A search is made among 11 films that contain tellurium for an electron affinity of 3.986 eV, within 0.030 eV. One candidate at a time is calculated, with LDA in GPAW. The geometries used here come from an earlier relaxation with PBE. Known band gap of the candidates, from previous calculations:

| candidate | crystal structure | film | band gap (eV) |
|---|---|---|---|
| Sn3Te2Se(11-20) | P-3m1 | 8.9 Å | 0.6 |
| Cd3Te2S(100) | I-4m2 | 6.8 Å | 1.1 |
| YTeF(100) | P4/nmm | 12.2 Å | 0.9 |
| Ge3TeSeS(010) | Cm | 6.0 Å | 0.9 |
| GeSnSb2Te5(010) | Cm | 12.4 Å | 0.5 |
| CdTe(10-10) | wurtzite | 16.2 Å | 0.9 |
| SrCdGeTe4(100) | – | 13 Å, Te at the surface | 0.5 |
| AgInTe2(11-20) | R3m | 9.3 Å | 0.4 |
| Cd2HgTe3(100) | I-4m2 | 4.7 Å | 1.6 |
| ZnTe(110) | zinc blende | 10.9 Å | 1.4 |
| Cd3TeSeS(010) | Cm | 8.8 Å | 1.3 |

Earlier results for films that contain tellurium show that those with a larger band gap mostly have a smaller electron affinity. This was used to guide the choice. SrCdGeTe4(100) is calculated first. Its electron affinity comes out as 5.000 eV. The value lies above the target. A larger band gap is therefore sought, and Cd2HgTe3(100), at 1.6 eV, gives 3.876 eV. A straight line through the last two points meets the target at a band gap of about 1.5 eV. ZnTe(110) is taken as nearest, at 1.4 eV, and gives 3.978 eV. The target of 3.986 eV is met by this crystal. The search is complete after three runs.